For 9 crystals of three elements, the aim is to find one with a refractive index of 2.143 (tolerance 0.020). The refractive index was obtained one candidate at a time, using PBE in VASP.

Values of minimum direct gap known from earlier calculations are listed below for each candidate:

| candidate | minimum direct gap (eV) |
|---|---|
| Rb2TeBr6 (Fm-3m) | 2.270 |
| Ag2CO3 (C2/c) | 1.643 |
| Hf3GeO8 (P-43m) | 4.352 |
| Na4BrCl3 (Pm-3m) | 4.732 |
| TaAlO4 (I-4m2) | 2.524 |
| Si2As2O (Cmc2_1) | 1.436 |
| AlBO3 (R-3c) | 5.932 |
| SrClF (P4/nmm) | 5.949 |
| Cs4BaBr6 (R-3c) | 4.283 |

For crystals of three elements, earlier results show that a larger minimum direct gap mostly goes with a lower refractive index. This was used to guide the choice.

Na4BrCl3 was calculated first and gives 1.603. As the result is below the target, Rb2TeBr6 was chosen next for its smaller minimum direct gap (2.270 eV). This gives 1.934. The value is too low. A candidate with a smaller minimum direct gap, Si2As2O at 1.436 eV, was calculated next and yields 2.929. To bring the result down, Ag2CO3 was tried, having a larger minimum direct gap of 1.643 eV. It gives 2.031. No crystal meeting the criterion was identified in four runs. The required minimum direct gap is estimated to lie between 1.436 eV and 1.643 eV, judging from the results obtained and the rule followed in the search. None of the candidates not yet computed has a value in that range. The best result was recorded for Ag2CO3: 2.031.